Using FLEUR MaX-R8.1 at the PBEsol level, we calculate the density of states near the Fermi level of 15 crystals of space group Pmmm that contain silicon one at a time until a value of 0.31 states/eV per atom, within 0.01 states/eV per atom, is found. Each candidate is listed below together with its mean atomic mass, which is known beforehand.

\begin{tabular}{lr}
\hline
candidate & mean atomic mass (u) \\
\hline
HfTaSi2 & 103.90 \\
TaNbV2Si4 & 61.01 \\
ZrHfTi2Si4 & 59.72 \\
Hf2TiNbSi4 & 76.26 \\
Hf2TiTaSi4 & 87.27 \\
TiPtSi2 & 74.78 \\
TiIrSi2 & 74.06 \\
HfCoSi2 & 73.40 \\
ZrTi3Si4 & 43.40 \\
ZrHfNb2Si4 & 70.98 \\
Zr2TaNbSi4 & 71.08 \\
Ti3VSi4 & 38.36 \\
Pd3Pt3Si2 & 120.08 \\
ZrTi2NbSi4 & 49.03 \\
ZrTa2NbSi4 & 82.30 \\
\hline
\end{tabular}

For crystals of space group Pmmm that contain silicon, earlier data suggest that the density of states near the Fermi level is mostly lower where the mean atomic mass is higher, which is used to direct the search. TiIrSi2 is calculated first and gives 0.54 states/eV per atom. With the value too high, a higher mean atomic mass is sought, and Pd3Pt3Si2 (120.08 u) is selected. It returns 0.32 states/eV per atom. The target is reproduced within the tolerance, and this crystal is accordingly selected.